Matching an elastic constant C11 within crystals with the bcc structure

Among 11 crystals with the bcc structure, one with an elastic constant C11 of 121.7 GPa (tolerance 20.0 GPa) is wanted. Candidates are calculated singly with LDA in GPAW. Known values of mean nearest-neighbour distance from earlier calculations are collected here for all candidates.

| candidate | mean nearest-neighbour distance (Å) |
|---|---|
| Nb | 2.81 |
| Cr | 2.42 |
| Mo | 2.69 |
| Tl | 3.27 |
| W | 2.71 |
| Ag | 2.75 |
| Ta | 2.82 |
| Ti | 2.74 |
| Au | 2.80 |
| Li | 2.92 |
| V | 2.54 |

Earlier results for crystals with the bcc structure show that those with a larger mean nearest-neighbour distance mostly have a lower elastic constant C11. This guides the choice of the next candidate.

1. First, V is calculated, giving an elastic constant C11 of 308.3 GPa.
2. That is too high, so a crystal with a larger mean nearest-neighbour distance comes next: Ti, with a mean nearest-neighbour distance of 2.74 Å. It gives 112.0 GPa.

It is the crystal that was looked for, found after two runs.